Matching a required band gap within a set of crystals of space group I-4

This entry documents a search among 12 crystals of space group I-4 for a band gap of 3.9 eV (tolerance 0.2 eV), evaluating candidates individually with PBE in GPAW 26.7.0. Prior to these calculations, all structures had been relaxed using PBEsol.

The mean atomic mass, known for all candidates, is given in the table below.

```
candidate   mean atomic mass (u)
GaInB2N4                   32.77
ScHf2TaO8                  59.24
GaInCu2Te4                102.75
Li2AlInTe4                 83.26
NbPS4                      42.02
AlNO4                      17.50
TlAgSn2P4                  84.20
Zr2SiGeO8                  34.26
ZrHfSi2O8                  37.82
BaZrHfPbO6                 71.02
GaNO4                      24.62
SiPbS4                     60.59
```

Earlier results for crystals of space group I-4 show that those with a higher mean atomic mass mostly have a smaller band gap. This guides the choice of the next candidate.

For GaInCu2Te4, the first crystal calculated, the band gap is 0.3 eV. Too low, so the search moves to a lower mean atomic mass. ScHf2TaO8, with 59.24 u, gives 3.8 eV. The result is close enough to 3.9 eV, so this is the crystal that was looked for. The search took two runs.